From 11 crystals of space group P3m1, a crystal is to be identified whose density is 5.64 g/cm³, within 0.20 g/cm³. The density is obtained one candidate at a time from PBE+D3(BJ) calculations in VASP 6.6.1. The candidates are listed below together with their known mean atomic mass.

| candidate | mean atomic mass (u) |
|---|---|
| WMo3Se2S6 | 68 |
| TaWSeS3 | 90 |
| TaBi2Se3 | 139 |
| TaSnS4 | 71 |
| W3SnSeS7 | 81 |
| Pt5Te4Se5S | 128 |
| Mo4TeSeS6 | 65 |
| Cd3Te2Se | 112 |
| GaIn2S4 | 61 |
| Li2Ga2Se3S | 53 |
| VReTe3S | 109 |

Earlier results for crystals of space group P3m1 show that those with a higher mean atomic mass mostly have a higher density. This guides the choice of candidates.

The first candidate is GaIn2S4, whose density comes out as 4.25 g/cm³.

As the value falls short of the target, the next candidate should have a higher mean atomic mass. This is W3SnSeS7, at 81 u, which gives 7.19 g/cm³.

A straight line through the last two results puts the target at a mean atomic mass of about 70 u. Of the crystals left, TaSnS4 comes nearest, with 71 u. It gives 5.71 g/cm³.

This crystal is therefore the one sought, and the search ends.